Among 12 films that contain aluminium, a crystal with an electron affinity of 3.17 eV within 0.06 eV is sought. The electron affinity is obtained for one candidate after another from r2SCAN+D3(BJ)-ATM calculations in the unnamed code. Values of the mean nearest-neighbour distance from earlier calculations are available for all candidates and are tabulated below.

```
candidate	crystal structure	film	mean nearest-neighbour distance (Å)
AlGa3As2P2(010)	Cm	3.9 Å	2.32
AlInSbAs(11-20)	P3m1	6.6 Å	2.53
Al2GaInN4(100)	I-4	9.1 Å	1.87
K2NaAlF6(110)	Fm-3m	5.7 Å	2.00
Al3InBAs5(11-20)	R3m	7.9 Å	2.34
TaAlO4(001)	C2/m	18.4 Å	1.86
AlCuSe2(110)	I-42d	10.0 Å	2.36
AlGaInP3(11-20)	P3m1	4.0 Å	2.32
ZnAlPS(11-20)	R3m	9.6 Å	2.29
SrAlGaSe4(100)	P4/nbm	15.3 Å	2.51
Sc3AlN4(11-20)	R-3m	4.6 Å	2.06
ZnAlNO(100)	Pca2_1	13.7 Å	1.83
```

Among films that contain aluminium, a larger mean nearest-neighbour distance has in earlier results mostly gone with a larger electron affinity. The choice of candidates is guided accordingly.

For AlInSbAs(11-20), the first candidate, the calculated electron affinity is 4.28 eV. The result lies above the target, so ZnAlPS(11-20) is taken next because of its smaller mean nearest-neighbour distance of 2.29 Å. It gives 3.93 eV. To lower the result, the next crystal has a smaller mean nearest-neighbour distance: Sc3AlN4(11-20), at 2.06 Å. Its calculation gives 3.19 eV. This is the crystal in question, and no further candidates are examined.